Goal: a minimum direct gap of 3.650 eV, within 0.100 eV, among 10 crystals of three elements. Method: GLLB-SC in GPAW 26.7.0, applied to one candidate after another. Structure relaxation was done separately, with PBEsol. The table gives the known mean atomic mass of each candidate:

```
candidate  structure  mean atomic mass (u)
Pb3Te2Se       P-3m1                 159.3
InAlSb2        P-4m2                  96.3
NaCuO         I4/mmm                  34.2
Ca2PBr          R-3m                  47.8
Ca2AsCl         P3m1                  47.6
MgCdS2           R3m                  50.2
AlInO3           R32                  38.0
CdZnS2         P-6m2                  60.5
SiSn3O8           P2                  42.7
LiInO2      I4_1/amd                  38.4
```

For crystals of three elements, mean atomic mass and minimum direct gap tend to move in opposite directions. A higher mean atomic mass mostly means a smaller minimum direct gap. This trend steers the search.

The first candidate is LiInO2. Its minimum direct gap comes out as 4.506 eV. We are above the target. We pick a crystal with a higher mean atomic mass. That is CdZnS2, with 60.5 u, and it gives 1.662 eV. The linear estimate from the last two results is a mean atomic mass of about 45.1 u. Among the remaining candidates, SiSn3O8 is nearest, with 42.7 u. The result is 3.930 eV. Linear estimate from the last two results: mean atomic mass about 44.9 u. Closest remaining candidate Ca2AsCl (47.6 u) gives 3.682 eV. That crystal meets the target of 3.650 eV. The search ends after four runs.